Among 11 crystals that contain oxygen, one is sought whose band gap is 2.03 eV, within 0.10 eV. Each candidate is calculated in turn, using PBEsol in GPAW. For each candidate, the formation energy is already known from earlier calculations. The following table gives these values.

| candidate | formation energy (eV/atom) |
|---|---|
| Cu4SiGeO8 (P3m1) | -1.099 |
| NaLaSn2O6 (I-42m) | -2.175 |
| YAl3O6 (R3) | -3.146 |
| BaZr2PbO6 (I4mm) | -2.957 |
| ZrSi2GeO8 (C2/m) | -2.543 |
| BaHfAs2O8 (P-3m1) | -2.185 |
| Ca8Bi3AsO2 (Amm2) | -1.609 |
| Sn2OF5 (C2/m) | -2.310 |
| MgSb2O6 (C2/m) | -1.656 |
| LaAl2FeO6 (I-42m) | -2.581 |
| BaYMnCuO5 (P4mm) | -2.262 |

Earlier work on crystals that contain oxygen gives a rule. A higher formation energy mostly means a smaller band gap. The search follows this rule.

The first candidate is Ca8Bi3AsO2. Its band gap comes out as 0.90 eV. This falls short of the target. The next crystal, BaHfAs2O8, has a lower formation energy of -2.185 eV/atom. Its result is 3.66 eV. By a linear estimate, the target needs a formation energy of about -1.845 eV/atom. Among the remaining crystals, MgSb2O6 is closest (-1.656 eV/atom). It gives 1.47 eV. The result is too low. The next candidate is NaLaSn2O6, with a lower formation energy of -2.175 eV/atom. It gives 2.01 eV. That matches the target. No further crystal needs to be checked.